Using r2SCAN in VASP, we calculate the bulk modulus of 13 crystals that contain aluminium one after the other until one reaches 194 GPa within 6 GPa. The following table gives, for every candidate, the volume per atom known from earlier calculations.

```
candidate,volume per atom (Å³)
AlNi2 (I4/mmm),11.25
Mg2AlCuSe4 (I-42m),23.84
Al3InN4 (P-43m),11.56
Rb2KAlF6 (Fm-3m),16.18
TiAlCuPt (F-43m),14.29
AlGaAg2S4 (I-42m),21.26
SrAlSnH (P3m1),22.41
Al4Sb3P (P-43m),27.01
Al4PN3 (P-43m),12.57
AlAg (R-3m),16.38
Al3SbAs2 (I-4m2),24.97
YAl3 (Cu3Au type),19.08
Al3GaSb4 (Pm),29.38
```

The choice of the next candidate follows a trend seen in earlier results for crystals that contain aluminium: a larger volume per atom mostly comes with a lower bulk modulus.

We take YAl3 first and obtain a bulk modulus of 81 GPa. We are below the target and move to AlNi2, whose volume per atom of 11.25 Å³ is smaller. This gives 189 GPa. This is the crystal the search looks for, and the search ends after two runs.